Among 10 crystals that contain oxygen, which one has a band gap of 1.8 eV? The tolerance is 0.1 eV. Candidates are calculated one after another with LAK in VASP. The table below gives the formation energy of each candidate, taken from earlier calculations.

| candidate | formation energy (eV/atom) |
|---|---|
| Ba3In2O5F2 (I4/mmm) | -2.892 |
| YScAl2O6 (P-3m1) | -3.570 |
| CaZnO2 (R-3m) | -2.402 |
| ZrHfO4 (P-4m2) | -3.854 |
| Ca2ZrO4 (I4/mmm) | -3.372 |
| KScSn2O6 (Pmm2) | -2.321 |
| Ba2ScTaO6 (Fm-3m) | -3.567 |
| ScAlGaInO6 (R3) | -2.795 |
| HfTiPb2O6 (P4/mmm) | -2.778 |
| TiGeO4 (Cmmm) | -2.632 |

The choice of candidates follows a trend seen in earlier results for crystals that contain oxygen. In these, a higher formation energy usually comes with a smaller band gap.

1. Candidate one is Ba3In2O5F2. Its calculated band gap is 2.5 eV.
2. This is too high. A crystal with a higher formation energy is next: TiGeO4, with -2.632 eV/atom. It gives 1.8 eV.

The tolerance is met by this crystal. The search took two runs in total.